The aim is to find, among 8 crystals of space group Pmmm that contain platinum, a crystal whose net spin moment per atom is 0.51 μB within 0.05 μB. Each candidate is calculated in turn with WC in FLEUR MaX-R8.1. Before these calculations, all structures had been relaxed with PBE.

The following values of density of states near the Fermi level for the candidates come from earlier calculations.

```
candidate,DOS within 0.2 eV of the Fermi level (states/eV per atom)
MnNiPdPt,0.9
FeCoNiPt,0.7
Ni2PdPt,1.5
Fe2PdPt,0.7
MnFePdPt,1.1
MnFeNiPt,1.1
NiPdPt2,1.6
CoCuAgPt,1.3
```

For crystals of space group Pmmm that contain platinum, earlier results show that the net spin moment per atom is mostly smaller when the density of states near the Fermi level is higher, so the next candidate is chosen with that in mind.

The first candidate is Fe2PdPt, and its net spin moment per atom comes out as 1.66 μB.

Too high, so the search moves to a higher density of states near the Fermi level. CoCuAgPt, at 1.3 states/eV per atom, gives 0.54 μB.

This crystal meets the target within the tolerance, which ends the search.